### Crystals that contain aluminium screened by Young's modulus

Calculations with LDA in CP2K are used to find which of 11 crystals that contain aluminium has a Young's modulus of 109.0 GPa. Candidates are taken one by one, and a deviation of up to 8.0 GPa is accepted. Previous calculations provide the formation energy for all candidates:

```
candidate           formation energy (eV/atom)
AlInP2 (P-4m2)                         -0.4189
Al3BiO6 (R3)                           -2.7029
AlIn2AsP2 (P3m1)                       -0.3022
Ca2AlSb (Amm2)                         -0.6659
GaAlN2 (R-3m)                          -0.9848
AlGaCuAgTe4 (I-4)                      -0.2601
AlSb (zinc blende)                     -0.1984
Al4SbAs3 (Pm-3m)                       -0.1492
LaAlGa (P-6m2)                         -0.6356
Al3AsP2 (I-4m2)                        -0.5850
Al4AsP3 (Amm2)                         -0.5974
```

Among crystals that contain aluminium, a higher formation energy mostly goes with a lower Young's modulus, according to earlier results. The search uses this as a guide. The first candidate is AlSb. Its Young's modulus comes out as 81.3 GPa. The value lies below the target, so the next candidate needs a lower formation energy. AlIn2AsP2, with -0.3022 eV/atom, gives 92.0 GPa. Since the value is too low, AlInP2 is chosen next for its lower formation energy, -0.4189 eV/atom. It gives 103.7 GPa. That settles it: this is the crystal that was looked for.